We look for the biaxial strain in the (0001) plane that brings the strain normal to the plane of Hf4AlN3 (P6_3/mmc) to 0.8 %, allowing a deviation of 0.1 %. Each run uses PBEsol in VASP 6.6.1. Calculations can only be carried out at the following settings: -1, -0.5, +0.5 and +1 %.

A first run is made at +1 %, and it gives −0.8 %.

The value so far is too low. Since a crystal that is stretched in a plane usually gets thinner across it, the next setting to try is −0.5 %, which gives 0.4 %.

A linear estimate based on the last two runs gives about −1.00 %. Running at the nearest setting, −1 %, yields 0.8 %.

This is within the tolerance of the target, so the search ends here.